### Elastic constant C33 across crystals of three elements: locating a target value

The candidates are 12 crystals of three elements, and the target is an elastic constant C33 of 215 GPa, within 10 GPa. Calculations with PET-OMat-S in UPET treat them one at a time.

Earlier calculations give the mean nearest-neighbour distance of each candidate, listed in the table below.

```
candidate         mean nearest-neighbour distance (Å)
Lu2GeTe (I-42d)                                 2.795
Fe2Co3Pd3 (P4mm)                                2.536
Ga6InN7 (R-3m)                                  2.158
Zn2CdNi (P4/mmm)                                2.615
GaIn2Bi3 (I-4m2)                                2.895
AgGaS2 (P-4m2)                                  2.386
Mg2ZnN2 (I4/mmm)                                1.976
AgAuI2 (R3m)                                    2.838
NiRuGe4 (R-3m)                                  2.507
NiPdGe2 (Pmm2)                                  2.487
AlCoNi2 (R3m)                                   2.458
NiCu6Pt (P4/mmm)                                2.540
```

Earlier results for crystals of three elements show that those with a larger mean nearest-neighbour distance mostly have a lower elastic constant C33, and this guides the choice of candidates. AgAuI2 comes first and gives 43 GPa. Since the result falls short of the target, the next choice is NiPdGe2, whose mean nearest-neighbour distance of 2.487 Å is smaller. It yields 211 GPa. With this result the crystal sought is found, and no further candidates are examined.